## MgO (rock salt) and share of Mg replaced by Zn: a step-by-step search for a wanted static permittivity

Our question is at what share of Mg replaced by Zn the static permittivity of MgO (rock salt) reaches 14.19, allowing a tolerance of 0.70. To answer it, we run calculations with PBEsol in VASP. Only 0, 25, 50, 75 and 100 % are available as settings for the runs, and any answer must be chosen from among them.

The first run is made at 25 % and gives a value of 12.73.

This is too low, but from a single run we cannot yet tell which way to go, so we make a second run at 50 %. It gives 16.14.

Here the search ends without a match. The settings 25 % and 50 % sit next to each other, and the target 14.19 falls between their results, but both miss it by more than the tolerance allows. The nearest is 25 %, which gives 12.73, and drawing a straight line between the two results suggests the target would be met at about 36 %.